For BiSb3Te5Se (R3m), the biaxial strain in the (0001) plane is sought at which the strain normal to the plane equals −2.1 % to within 0.2 %. The runs use PBE+D3(BJ) in VASP 6.6.1. Calculations can be done at -2, -1, +1 and +2 % and at no other setting.

Starting at −1 %, the result is 1.2 %.

It is known that a crystal that is stretched in a plane usually gets thinner across it. With the current value too high, the search continues at +2 %, which yields −2.1 %. This is within the tolerance, and the search ends.